**Solution: choosing among crystals that contain tellurium by elastic constant C11**

The task is to find, among 13 crystals that contain tellurium, a crystal whose elastic constant C11 is 37 GPa to within 5 GPa. The elastic constant C11 is computed with SevenNet-0 in SevenNet, one crystal after another.

Previous calculations have already given the volume per atom of all candidates, summarised below.

| candidate | volume per atom (Å³) |
|---|---|
| Ge4Te3Se (Pm-3m) | 26.167 |
| Mg2HgTe2Se (P3m1) | 32.736 |
| Na2Ag2TeSe (P4/nmm) | 24.372 |
| Pb6TeSe5 (P3m1) | 38.588 |
| Mg2ZnCd2Te5 (R3m) | 34.190 |
| CuPTe2 (P-4m2) | 26.209 |
| ZrSn3TeS7 (R3m) | 25.213 |
| Ce2TeS2 (P-3m1) | 28.926 |
| Al2TeC (R3m) | 19.282 |
| Hg6TeSe5 (P3m1) | 31.865 |
| CaOsTeO2 (P4/mmm) | 18.134 |
| Zn3CdTe4 (P-43m) | 31.139 |
| YScTe2 (R-3m) | 27.501 |

In earlier work on crystals that contain tellurium, crystals with a larger volume per atom mostly had a lower elastic constant C11. We rely on this trend, within crystals that contain tellurium, to pick the next candidate.

1. For Ce2TeS2, the first crystal we calculate, the elastic constant C11 is 76 GPa.
2. The value exceeds the target. Next is Mg2ZnCd2Te5, with a larger volume per atom, namely 34.190 Å³. The calculation gives 54 GPa.
3. From the last two results, a linear estimate gives a volume per atom of about 38.258 Å³. Among the crystals not yet calculated, Pb6TeSe5 is closest with 38.588 Å³. Its result is 39 GPa.

This crystal matches the target of 37 GPa, and the search ends after three runs.